I looked for the strain along [001] under uniaxial stress that brings the band gap of Al3As2P (I-4m2) to 2.06 eV, within 0.01 eV, using G0W0@PBE in VASP and trying one setting after another. For the structures, I took the ones previously relaxed with PBE. Bear in mind that the calculations can be set up at 0, +1.2, +2.4 and +3.6 % and at no other settings.

At 0 %, the first calculation came out at 2.13 eV. With the first run at the very end of the range and its value too high, there was just one direction left to go. +1.2 % came next and gave 2.11 eV.

Drawing a straight line through the last two results puts the target at roughly +4.2 %. The closest setting I could use was +3.6 %, and there the result was 2.01 eV. The last two runs, joined by a straight line, point to about +2.4 %. I ran the nearest setting available, +2.4 %, which came out at 2.06 eV. Since this lies within the tolerance, the search was complete after four runs.